This study identifies, by calculation, the strain along [010] under uniaxial stress required for the volume per atom of MnCoF4 (Cmm2) to equal 13.28 Å³ within 0.01 Å³. All runs use MACE-MPA-0 as implemented in MACE 0.3.16. Runs are available exclusively at -1.6, -0.8, 0, +0.8 and +1.6 %, and no intermediate settings were examined.

The first calculation, at +0.8 %, gives 13.39 Å³.

The present value is too high. Because stretching a crystal usually gives it more volume, the appropriate next setting is 0 %, and this yields 13.32 Å³.

A linear estimate from the two latest runs gives approximately -0.46 %. Running at the nearest available setting, -0.8 %, yields 13.25 Å³.

No admissible setting is found: -0.8 % and 0 % are neighbouring settings whose results bracket 13.28 Å³, but neither lies within the tolerance. The nearest result, 13.25 Å³, is obtained with -0.8 %, and a straight line between the two results reaches the target at about -0.46 %.